This section looks for the strain along [010] under uniaxial stress that gives Tl2SnSe3 (P-1) a volume per atom of 29.413 Å³, allowing a tolerance of 0.006 Å³. The calculations were carried out with PET-OMAD-S in UPET 0.3.1. In practice, runs were possible at the following settings and no others: 0, +0.75, +1.5 and +2.25 %.

I started at +0.75 %, which gives 29.294 Å³. It is known that stretching a crystal usually gives it more volume. As the result up to this point was too low, this pointed towards +1.5 %, which gave 29.358 Å³. A linear estimate from the last two runs puts the target at roughly +2.14 %, so the next run was at +2.25 %, the closest setting available. It gives 29.411 Å³. This is within the tolerance, so the search ended here.